Pressure as a means of setting the mean nearest-neighbour distance of NbPb2BiO6 (Pmm2)

For NbPb2BiO6 (Pmm2), the question is which pressure brings the mean nearest-neighbour distance to 2.0651 Å, within 0.0008 Å. This is answered by calculations with r2SCAN+rVV10 in VASP 6.6.1. Runs are limited to 0, 2, 4 and 6 GPa, and no intermediate settings are available.

At 0 GPa, the starting point, the result is 2.0805 Å.

So far the value is too high. It is known that pressure usually brings the atoms closer together. The search therefore moves to 4 GPa, which gives 2.0695 Å.

From the last two runs, a linear estimate puts the target at roughly 5.6 GPa. The run at 6 GPa, the nearest available setting, gives 2.0654 Å.

This agrees with the target of 2.0651 Å within the tolerance, and the search ends after three runs.

The following table collects all of these runs in the sequence in which they were performed.

```
pressure (GPa)  mean nearest-neighbour distance (Å)
0                                            2.0805
4                                            2.0695
6                                            2.0654
```